### The band gap of InSe (P6_3/mmc) as a function of biaxial strain in the (0001) plane: search for the target value

For InSe (P6_3/mmc), the biaxial strain in the (0001) plane giving a band gap of 0.270 eV within 0.040 eV is located with LDA calculations in Quantum ESPRESSO. Prior to these calculations, the structures had been relaxed with r2SCAN+D3(BJ). The settings available for runs are limited to -2, -1, 0 and +2 %.

The first run, at 0 %, gives 0.198 eV.

Too low. A second run at -1 % is needed to establish the direction and gives 0.384 eV.

The search ends without a match. The results for -1 % and 0 %, which are adjacent settings, bracket 0.270 eV, yet both fall outside the tolerance. 0 % comes closest, at 0.198 eV. Linear interpolation places the target at roughly -0.4 %.